# Looking through crystals that contain cadmium for a target elastic constant C33

Here is how I searched the 10 crystals that contain cadmium for one with an elastic constant C33 of 138.98 GPa, to within 5.00 GPa. Each elastic constant C33 was calculated separately with PET-OMat-S in UPET. Each candidate's volume per atom was already available from earlier calculations, and the table below lists them.

\begin{tabular}{lrr}
\hline
candidate & structure & volume per atom (Å³) \\
\hline
Mg3Cd2TeS4 & R3m & 26.1 \\
CdCoO2 & P4/mmm & 12.0 \\
CdTe & R3m & 36.4 \\
CdCuAgSiSe4 & I-4 & 24.7 \\
CdCuAgSiTe4 & I-4 & 30.5 \\
CdPb3Se2S2 & R-3m & 26.8 \\
MgCd4SeS4 & R3m & 26.3 \\
Mg2Zn5CdS8 & R3m & 21.6 \\
CdPbSe2 & P6\_3mc & 31.6 \\
Zn2CdCuO4 & P3m1 & 13.3 \\
\hline
\end{tabular}

Earlier results for crystals that contain cadmium show that those with a larger volume per atom mostly have a lower elastic constant C33, and I used this to guide the choice. My first choice was CdPbSe2, and its elastic constant C33 turned out to be 60.17 GPa. Being too low, the result pointed to a crystal with a smaller volume per atom. That was Mg2Zn5CdS8, at 21.6 Å³, with a result of 116.18 GPa. This was too low, which called for a smaller volume per atom. I chose Zn2CdCuO4 at 13.3 Å³, and the result was 175.35 GPa. No match turned up. Based on the rule behind the search and on what we have so far, the volume per atom of the crystal we are after ought to lie between 13.3 Å³ and 21.6 Å³. The untried candidates all fall outside that range, so the search stops here, with Mg2Zn5CdS8 at 116.18 GPa as the closest result.